# Finding the biaxial strain in the (110) plane that gives LaNi2 (cubic Laves) the wanted in-plane stress

For LaNi2 (cubic Laves), we search for the biaxial strain in the (110) plane that gives an in-plane stress of 0.61 GPa within 0.10 GPa, calculating each setting with PET-OMat-S in UPET. Keep in mind that calculations are available only at -1, -0.5, +0.5 and +1 %, so the answer has to be one of these settings.

We start at +1 % and obtain 1.24 GPa. So far the result is too high. Recall that more stretching needs more tensile stress. Following that, we try +0.5 % next and obtain 0.62 GPa. The result lies within the tolerance, and we are done.